Our task is to find the pressure that brings the volume per atom of OsTcO6 (P4/mmm) to 12.19 Å³, within 0.04 Å³. Each trial is a calculation with PBEsol, run in Quantum ESPRESSO. Not every setting can be computed. The runs are limited to 0, 4, 8 and 16 GPa.

A first calculation at 8 GPa gives 12.50 Å³. Here the result is too high. Since pressure lowers the volume per atom, we can tell where to look rather than guess. The next run uses 16 GPa, and it yields 12.17 Å³. The result lies within the tolerance, so no further runs are needed.